Tuning LiInTe2 (I-42d) to a chosen electron affinity by varying the thickness of a film with (110) faces

The question here is at which thickness of a film with (110) faces the electron affinity of LiInTe2 (I-42d) reaches 3.995 eV, within 0.009 eV. We answer it with PBE calculations in GPAW 26.7.0. Runs can be done at 6.9, 9.2, 11.5 and 13.8 Å, but not at any setting in between or beyond.

The first run, at 9.2 Å, gives 3.927 eV. We are below the target, and with only one run we cannot say which way to go. Trying 11.5 Å gives 3.957 eV. The last step went the right way but not far enough, so the next run is at 13.8 Å, further on. It gives 3.989 eV. That meets the target of 3.995 eV. The search is complete after three runs.